To find the thickness of a film with (010) faces at which the density of states near the Fermi level of TaWMo (Fmm2) comes to 0.72 states/eV per atom (within 0.01 states/eV per atom), I did a series of PBE calculations with Quantum ESPRESSO 7.5. For the setting itself, the options are limited to 4.6, 6.9, 9.2 and 11.5 Å.

Starting at 9.2 Å, the calculation gave 0.74 states/eV per atom. The value was above the target, so I added a run at 11.5 Å to see the direction. That gave 0.72 states/eV per atom. This lands close enough to the target of 0.72 states/eV per atom, and the search ended after two runs.